**Adjusting the strain along [001] under uniaxial stress until GaInO3 (Cm) has the required minimum direct gap**

Which strain along [001] under uniaxial stress puts the minimum direct gap of GaInO3 (Cm) at 1.164 eV, within 0.007 eV? Calculations with LDA in VASP settle it. The crystal structures used here were relaxed with PBEsol first. Runs are only available at 0, +1, +2 and +3 %.

Starting at 0 %: 1.299 eV. The value from the first run, at the edge of the available settings, is too high. That leaves one direction only, and +2 % gives 1.204 eV.

The last two runs, joined by a straight line, put the target near +2.8 %. The closest available, +3 %, gives 1.165 eV. That meets the target: +3 % gives 1.165 eV, against 1.164 eV, after three runs.